### Finding the biaxial strain in the (010) plane at which ZrTi3O8 (C222) reaches a target volume per atom

To find the biaxial strain in the (010) plane at which the volume per atom of ZrTi3O8 (C222) is 12.21 Å³, within 0.01 Å³, I ran a series of calculations with rigid-ion Morse in LAMMPS 22 Jul 2025. I should add that I can only run the calculations at 0, +0.8, +1.6 and +2.4 % and at nothing in between.

At 0 %, the first calculation came out at 12.15 Å³.
Since the value was too low and stretching a crystal usually gives it more volume, the sensible next step was +1.6 %. It gave 12.29 Å³.
A linear estimate from the last two runs gives roughly +0.69 %, and since +0.8 % is the nearest available setting, I ran that and obtained 12.21 Å³.
Since this lies within the tolerance, the search was complete after three runs.